## Search for a target minimum direct gap among films with (11-20) faces that contain sulfur

The question is which of 10 films with (11-20) faces that contain sulfur has a minimum direct gap of 1.989 eV, within 0.050 eV. The minimum direct gap is calculated for one candidate at a time with PBE in VASP. The mean nearest-neighbour distance of each candidate is known from earlier calculations and is listed below.

```json
[
  {"candidate": "NaYbS2(11-20)", "crystal structure": "R-3m", "film": "5.9 Å", "mean nearest-neighbour distance (Å)": 2.657},
  {"candidate": "KLuS2(11-20)", "crystal structure": "R-3m", "film": "6.0 Å", "mean nearest-neighbour distance (Å)": 2.748},
  {"candidate": "CaBe2CS(11-20)", "crystal structure": "P3m1", "film": "6.9 Å", "mean nearest-neighbour distance (Å)": 1.916},
  {"candidate": "BaAg2S2(11-20)", "crystal structure": "P-3m1", "film": "8.8 Å", "mean nearest-neighbour distance (Å)": 2.665},
  {"candidate": "MgZn3SeS3(11-20)", "crystal structure": "R3m", "film": "5.9 Å", "mean nearest-neighbour distance (Å)": 2.331},
  {"candidate": "ZnHg2SeS2(11-20)", "crystal structure": "P3m1", "film": "4.2 Å", "mean nearest-neighbour distance (Å)": 2.420},
  {"candidate": "CdZnS2(11-20)", "crystal structure": "P3m1", "film": "6.0 Å", "mean nearest-neighbour distance (Å)": 2.357},
  {"candidate": "Cd2SeS(11-20)", "crystal structure": "P3m1", "film": "8.6 Å", "mean nearest-neighbour distance (Å)": 2.548},
  {"candidate": "ZnCdSeS(11-20)", "crystal structure": "P3m1", "film": "6.1 Å", "mean nearest-neighbour distance (Å)": 2.410},
  {"candidate": "Sn2TeS(11-20)", "crystal structure": "R-3m", "film": "8.5 Å", "mean nearest-neighbour distance (Å)": 2.750}
]
```

Earlier results show a trend for films with (11-20) faces that contain sulfur: those with a larger mean nearest-neighbour distance mostly have a smaller minimum direct gap. Candidates are chosen with this in mind.

Beginning with MgZn3SeS3(11-20), the calculation yields a minimum direct gap of 2.559 eV.

To bring the result down, a candidate with a larger mean nearest-neighbour distance is needed. The next calculation is for BaAg2S2(11-20), with a mean nearest-neighbour distance of 2.665 Å, and gives 1.074 eV.

A straight line through the last two results puts the target at a mean nearest-neighbour distance of about 2.459 Å. Of the remaining candidates, ZnHg2SeS2(11-20) comes closest (2.420 Å), and it gives 1.564 eV.

This is below the target, so a crystal with a smaller mean nearest-neighbour distance is taken next. The choice is CdZnS2(11-20), whose mean nearest-neighbour distance is 2.357 Å, and it gives 2.222 eV.

The straight line defined by the two most recent results reaches the target at a mean nearest-neighbour distance near 2.379 Å. Accordingly, ZnCdSeS(11-20) is calculated next, its mean nearest-neighbour distance of 2.410 Å being the closest among those left. The result is 1.986 eV.

The crystal thus meets the target of 1.989 eV, and the search concludes.